# On the pressure required for a given band gap of Zn4TeS3 (Cm)

This section seeks the pressure that brings the band gap of Zn4TeS3 (Cm) to 1.851 eV within 0.020 eV, using a series of GLLB-SC calculations in GPAW 26.7.0. The geometries were not optimised in this step, having previously been relaxed with PBE. The set of settings at which calculations were possible is limited to 0, 2, 4, 6 and 8 GPa.

A first run is made at 0 GPa, giving 1.590 eV. A value that is too low at an extreme setting leaves only one direction open. Accordingly, 4 GPa was examined next, and it gave 1.779 eV. The last two results, joined by a straight line, indicate a setting of about 5.5 GPa. The next run uses the closest available value, 6 GPa, and gives 1.857 eV. Since this agrees with the target of 1.851 eV to within the tolerance, the search concludes after three runs.